Which of 10 crystals that contain nickel has a maximum instantaneous d-shell moment of 1.62 μB, within 0.03 μB? We calculate the maximum instantaneous d-shell moment one candidate at a time with PBEsol+DMFT in w2dynamics 1.1.5 on the bands of Quantum ESPRESSO 7.5. All calculations start from structures relaxed with r2SCAN. DMFT describes the paramagnet at 600 K.

Earlier calculations give the maximum lasting d-shell moment of each candidate, listed below.

| candidate | max. lasting moment of a d shell (μB) |
|---|---|
| MgNiSb (half-Heusler) | 0.06 |
| ZrInNi4 (F-43m) | 0.09 |
| AlNi2Cu (P4/mmm) | 0.02 |
| NiIrSi2 (Pmc2_1) | 0.02 |
| Al5Co2NiIr2 (P2/m) | 0.22 |
| Ni3CuSn2 (P6/mmm) | 0.08 |
| TiNi4Ge3 (Im-3m) | 0.28 |
| Ni2BC (Amm2) | 0.10 |
| NiSnSb (half-Heusler) | 0.06 |
| Ti2CoNi2Si4 (P3m1) | 0.07 |

Past results for crystals that contain nickel point the way: a larger maximum lasting d-shell moment has mostly come with a larger maximum instantaneous d-shell moment, and the choice follows from that. First up is Ni2BC, with a maximum instantaneous d-shell moment of 1.05 μB. Below the target. TiNi4Ge3 has a larger maximum lasting d-shell moment, 0.28 μB, and gives 1.63 μB. So this is the one, and no further candidates need checking.